Determination of the thickness of a film with (11-20) faces at which Al3Ni (R-3m) attains a target density of states near the Fermi level

The question addressed here was at which thickness of a film with (11-20) faces the density of states near the Fermi level of Al3Ni (R-3m) would equal 0.43 states/eV per atom to within 0.01 states/eV per atom. It was answered with PBEsol calculations in SIESTA. The grid of settings comprised 4.2, 5.7, 7.1 and 8.5 Å only.

A first calculation was made at 4.2 Å and gave 0.62 states/eV per atom.

A value that was too high came from the first run, which used an extreme setting. The remaining settings all lay on one side, so 5.7 Å was taken next, with a result of 0.53 states/eV per atom.

Since the previous step was in the correct direction but too small, a run at 8.5 Å, further along, was carried out. It yielded 0.43 states/eV per atom.

This was within the tolerance, and the search ended.

In the order of execution, the runs described in this section were as follows.

<table>
<tr><th>thickness (Å)</th><th>DOS within 0.2 eV of the Fermi level (states/eV per atom)</th></tr>
<tr><td>4.2</td><td>0.62</td></tr>
<tr><td>5.7</td><td>0.53</td></tr>
<tr><td>8.5</td><td>0.43</td></tr>
</table>